**Choice of the biaxial strain in the (11-20) plane for a given volume per atom of InSb (wurtzite)**

We search for the biaxial strain in the (11-20) plane that brings the volume per atom of InSb (wurtzite) to 37.030 Å³ ± 0.080 Å³. All runs use PBE in VASP. The available settings are 0, +1, +2 and +3 %. No other settings can be run.

The search begins at 0 %, which gives 36.517 Å³. The current result is too low. It is known that stretching a crystal usually gives it more volume. This points to +2 %, which gives 37.518 Å³. A straight line through the last two runs reaches the target at about +1.0 %. The nearest available setting is +1 %. It gives 37.000 Å³. That is close enough to 37.030 Å³. No further runs are needed.